### Finding the right strain along [001] under uniaxial stress for a chosen minimum direct gap in Y2ScIn3N6 (C2)

We look for the strain along [001] under uniaxial stress that gives Y2ScIn3N6 (C2) a minimum direct gap of 1.261 eV, within 0.005 eV. Each run is a PBEsol calculation in FLEUR MaX-R8.1. The crystal structures were relaxed beforehand with a different method, r2SCAN. Runs were possible at a fixed set of settings only. These were 0, +0.8, +1.6 and +2.4 %.

The first run is at 0 %. It gives 1.282 eV. The first run sat at one end of the range of settings, and its value was too high. That leaves only settings on one side. The next run uses +0.8 %. It gives 1.258 eV. This is close enough to the target of 1.261 eV. The search stops after two runs.